Searching among crystals that contain oxygen for a given Debye temperature

In this exercise, the Debye temperature of 14 crystals that contain oxygen is calculated candidate by candidate with SevenNet-l3i5 in SevenNet 0.13.0, until one is found at 310.74 K within 10.00 K. Earlier calculations provide the volume per atom for every candidate. These values are collected below.

```
candidate                  volume per atom (Å³)
CaZn5O6 (P-4m2)                           13.19
ZrNb2Pb3O9 (Pm)                           14.36
AlGaO3 (cubic perovskite)                  9.84
ZrTiMn2O6 (R3)                            11.98
Mg4VO5 (I4/m)                              9.91
Mg4Ta2O9 (P321)                           11.50
Ru3WO8 (Immm)                             11.20
NaLiBi2O6 (R3)                            14.09
Sc3AlGa4O12 (R3)                          10.57
Mg2ZnSiO5 (Cmme)                          10.84
ZrO2 (fluorite)                           11.38
Ba4Zr3HfO12 (Im-3m)                       15.27
Li4NbZn3O8 (R-3m)                          9.89
NbBiO5 (Cc)                               13.54
```

The choice is guided by a tendency seen in earlier results for crystals that contain oxygen: a larger volume per atom mostly goes with a lower Debye temperature.

Starting with NaLiBi2O6, we obtain 248.43 K. This is too low, so a crystal with a smaller volume per atom is taken next: CaZn5O6, with a volume per atom of 13.19 Å³. It gives 309.96 K. This crystal is therefore the one sought, and the search ends here.